Which of 12 crystals that contain selenium has an elastic constant C33 of 101 GPa, within 2 GPa? The elastic constant C33 is calculated with Stillinger-Weber in LAMMPS, one candidate at a time.

Before the search, the mean nearest-neighbour distance of each candidate is known from previous calculations, as listed below.

| candidate | structure | mean nearest-neighbour distance (Å) |
|---|---|---|
| Zn3HgTe2SeS | P3m1 | 2.51 |
| ZnCd3Te2Se2 | P3m1 | 2.63 |
| Zn3Te2Se | I-4m2 | 2.56 |
| Hg4Te2SeS | R3m | 2.65 |
| Zn2Cd2TeSe2S | P3m1 | 2.51 |
| Hg6Te2SeS3 | P3m1 | 2.59 |
| Zn4TeSe2S | I-4 | 2.44 |
| Zn5CdSe2S4 | P3m1 | 2.38 |
| Zn3Te2Se | P6_3mc | 2.55 |
| Zn5HgSe3S3 | P3m1 | 2.41 |
| Cd6Se5S | P3m1 | 2.59 |
| Zn6CdTe5Se2 | R3m | 2.57 |

For crystals that contain selenium, earlier results link mean nearest-neighbour distance and elastic constant C33: where the mean nearest-neighbour distance is larger, the elastic constant C33 is mostly lower. This trend guides the choice.

We start with Hg4Te2SeS and obtain 77 GPa.

The result is too low. With a smaller mean nearest-neighbour distance of 2.55 Å, Zn3Te2Se (P6_3mc) is next and gives 107 GPa.

A straight line through the last two points reaches the target at a mean nearest-neighbour distance near 2.57 Å. Closest among the rest is Zn6CdTe5Se2, with 2.57 Å, giving 100 GPa.

After three runs, Zn6CdTe5Se2 gives 100 GPa and meets the target.